Pressure and the lattice parameter c of Fe2PO5 (I4_1/amd)

At which pressure does the lattice parameter c of Fe2PO5 (I4_1/amd) reach 12.1775 Å, within 0.0200 Å? r2SCAN calculations in VASP answer this. The entries for this crystal cover 0, 2.5, 5 and 10 GPa and no other settings.

The first run, at 2.5 GPa, gives 12.4037 Å.

The last result is too high. As pressure usually shortens the lattice parameters, the next candidate is 5 GPa, whose run gives 12.3207 Å.

The last two results, joined by a straight line, point to about 9.3 GPa. At 10 GPa, the nearest setting, the result is 12.1637 Å.

The result lies within the tolerance, and the search stops here.